**The density of Ta3W3N4 (P4mm) as a function of strain along [110] under uniaxial stress**

The question here: at what strain along [110] under uniaxial stress does the density of Ta3W3N4 (P4mm) reach 16.276 g/cm³, within 0.005 g/cm³? We answer it with MACE-MPA-0 calculations in MACE. Calculations can be done at -1, -0.5, 0, +0.5 and +1 % and at no other settings.

Our first calculation is at 0 %, and it gives 16.330 g/cm³. We are too high at the moment. Recall that stretching a crystal usually lowers its density. Following that, we try +0.5 % next, which gives 16.305 g/cm³.

From a linear estimate, the target should lie near +1.08 %. The closest setting available is +1 %, giving 16.279 g/cm³. That meets the target, so we stop after three runs.